Among 16 crystals of space group P-3m1 that contain selenium, a crystal with a maximum zone-centre phonon frequency without LO shift of 193.5 cm⁻¹, within 8.0 cm⁻¹, is sought. Candidates are calculated one after another with LDA, using SIESTA. For each candidate, the mean nearest-neighbour distance has already been calculated. The values are as follows.

| candidate | mean nearest-neighbour distance (Å) |
|---|---|
| Al2SeS2 | 2.262 |
| In2SeS | 2.584 |
| GeSn2Te2Se | 2.974 |
| Ga2Ge2Se5 | 2.637 |
| Pb3SeS2 | 2.961 |
| Sc2SeS2 | 2.425 |
| In2SeS2 | 2.504 |
| In2Pb2Se5 | 2.847 |
| ZrHfSe2S2 | 2.589 |
| Pb2Bi2Se5 | 2.955 |
| Sc2Pb2Se5 | 2.782 |
| Ge2Bi2Se5 | 2.828 |
| WTeSe | 2.601 |
| ZrHfSe4 | 2.659 |
| ReSeS | 2.423 |
| MoTeSe | 2.597 |

Earlier results show a trend for crystals of space group P-3m1 that contain selenium: those with a larger mean nearest-neighbour distance mostly have a lower maximum zone-centre phonon frequency without LO shift. Candidates are chosen with this in mind.

The first crystal taken up is In2SeS, and its maximum zone-centre phonon frequency without LO shift is found to be 283.6 cm⁻¹. As the value is too high, a candidate with a larger mean nearest-neighbour distance is selected, namely Sc2Pb2Se5, with 2.782 Å. Its result is 262.7 cm⁻¹. Because the result lies above the target, the choice falls on a crystal with a larger mean nearest-neighbour distance, namely Pb2Bi2Se5 (2.955 Å). The calculated value is 176.8 cm⁻¹. To bring the result up, a candidate with a smaller mean nearest-neighbour distance is needed. The next calculation is for In2Pb2Se5, with a mean nearest-neighbour distance of 2.847 Å, and gives 189.0 cm⁻¹. With this result inside the tolerance, the search identifies this crystal as the one sought.